The aim is to identify the strain along [010] under uniaxial stress for which the transverse strain of Si3SnO8 (C2/m) equals 0.49 % to within 0.07 %. This is addressed by calculations with Quantum ESPRESSO 7.5 at the PBE level. The settings accessible to the calculations are restricted to -2, -1, +1 and +2 %.

The initial run is performed at +1 % and gives -0.34 %. Because a crystal that is stretched in one direction usually shrinks across it, and the current value is too low, the search was moved to -1 %. There, 0.35 % was obtained. The change moved the result towards the target without reaching it, so the setting is advanced further to -2 %. This gives 0.70 %. Neither -2 % nor -1 % gives a result within the tolerance of the target, although these neighbouring settings bracket 0.49 %. The closest result is that of -1 %, 0.35 %. By linear interpolation, the target would be reached at about -1.4 %.